### Crystals of space group C2 that contain oxygen screened for a given band gap

Which of 15 crystals of space group C2 that contain oxygen has a band gap of 2.31 eV, within 0.09 eV? Candidates were calculated one at a time with PBEsol in CP2K. Each candidate's formation energy, known from previous calculations, is shown in the table below.

```
candidate   formation energy (eV/atom)
K4TiCO6                        -2.0088
Zr2SiGeO8                      -2.6520
GeSnO4                         -1.3087
NaLi4ReO6                      -2.0177
K4MoCO6                        -1.6244
Ga3AsP2O12                     -1.8751
KLiTaNbO6                      -2.6500
TiSiO4                         -2.8921
Ga3As2PO12                     -1.6383
TiSn2O6                        -1.9243
InB3O6                         -2.1760
Y2TaNbO8                       -3.3422
TiGe2O6                        -2.0309
TiGeO4                         -2.2585
Si3GeO8                        -2.4568
```

The choice was guided by earlier results for crystals of space group C2 that contain oxygen, in which a higher formation energy mostly went with a smaller band gap.

The first candidate was KLiTaNbO6, with a band gap of 3.73 eV. Being too high, the result pointed to a higher formation energy. NaLi4ReO6 (-2.0177 eV/atom) was calculated next and gave 2.32 eV. This crystal met the target within the tolerance, so the search ended here.